Calculations (PW91, GPAW) are used to find at which biaxial strain in the (0001) plane the band gap of InAlN2 (P3m1) equals 1.12 eV, to within 0.01 eV. Relaxation of the structures had been done with LDA in advance. No settings other than -1.5, -0.75, 0, +0.75 and +1.5 % can be run.

Run 1, at +0.75 %: 1.10 eV.

This is too low. The direction is not known from one run, so a second run is made at +1.5 %. It gives 1.12 eV.

This is within the tolerance, and the search ends.